### Matching a target electron affinity within films that contain tin

The aim is to find, among 12 films that contain tin, a crystal with an electron affinity of 4.5 eV, to within 0.1 eV. Each candidate is calculated in turn with PBE in VASP 6.6.1.

Known mean nearest-neighbour distances from earlier calculations, one per candidate:

```
candidate	crystal structure	film	mean nearest-neighbour distance (Å)
Sn2SbCl(11-20)	R-3m	9.0 Å	2.87
Tl2CdSnTe4(100)	I-42m	13.0 Å	3.01
SnCO4(100)	I-4	7.3 Å	1.50
SnS2(110)	Pa-3	4.5 Å	2.32
Sn2TeS3(110)	Imm2	10.9 Å	2.62
HfSn3O8(010)	Cmmm	10.3 Å	2.04
ZnSnN2(11-20)	R3m	5.1 Å	1.98
MgSnO3(0001)	R-3	19.0 Å	2.04
MgSnP2(110)	I-42d	8.4 Å	2.50
HfSnO4(010)	Cmmm	10.4 Å	2.03
SnPbSe2(100)	P4/nmm	8.7 Å	2.84
ZnSnO3(001)	C2/m	6.0 Å	1.96
```

I rely on a trend from earlier results for films that contain tin: those whose mean nearest-neighbour distance is larger mostly have an electron affinity that is smaller. First, SnPbSe2(100): 3.6 eV. Too low. I pick SnS2(110), with a smaller mean nearest-neighbour distance of 2.32 Å, and get 4.4 eV. The result is close enough to 4.5 eV. I take this crystal as the answer.